## Finding a crystal with a target volume per atom among crystals of space group P2/m that contain molybdenum

Among 15 crystals of space group P2/m that contain molybdenum, we look for one whose volume per atom comes to 17.1 Å³, with a tolerance of 0.3 Å³. We compute the volume per atom candidate by candidate, using PBE in VASP.

The following table gives the mean atomic mass for each candidate, which is known before the search.

```
candidate	mean atomic mass (u)
NbMo3N4	54.6
FeMo3N4	50.0
TiIrMo2O8	46.7
TaW2MoSi8	72.4
W3MoSi8	72.7
HfVMo2	105.3
Nb2Mo2CN3	54.0
HfV2MoN4	54.0
WMo7N8	60.5
TiTaMo4	102.1
TaNbMo2	116.4
NbMoTe2Se2	100.3
Nb3MoSi8	49.9
WMoN	97.9
CoPtMo2Si8	55.9
```

To choose the next candidate, I rely on earlier results for crystals of space group P2/m that contain molybdenum: those with a higher mean atomic mass mostly have a larger volume per atom.

Our first calculation treats FeMo3N4 and gives a volume per atom of 9.8 Å³.

To raise the result, we look for a crystal with a higher mean atomic mass. WMoN, at 97.9 u, gives 12.2 Å³.

With the result below the target, we turn to a higher mean atomic mass. The candidate TaNbMo2 has a mean atomic mass of 116.4 u and gives 16.9 Å³.

This matches 17.1 Å³ within the tolerance, so the search ends here after three runs.